# Tuning the in-plane stress of TiSi2O6 (C222) by biaxial strain in the (100) plane

Runs with rigid-ion Morse in LAMMPS 22 Jul 2025 search for the biaxial strain in the (100) plane that brings the in-plane stress of TiSi2O6 (C222) to −3.213 GPa, within 0.400 GPa. The available settings are -2.4, -1.2, +1.2 and +2.4 %, and nothing in between can be run.

The first run, at −2.4 %, gives −4.100 GPa.

So far the result is too low, and more stretching needs more tensile stress. That points to −1.2 %, which gives −2.066 GPa.

Between −2.4 % and −1.2 %, two neighbouring settings, the result passes −3.213 GPa. Neither is close enough. −2.4 % is nearest, with −4.100 GPa. By a straight line, the target would be reached at about −1.9 %.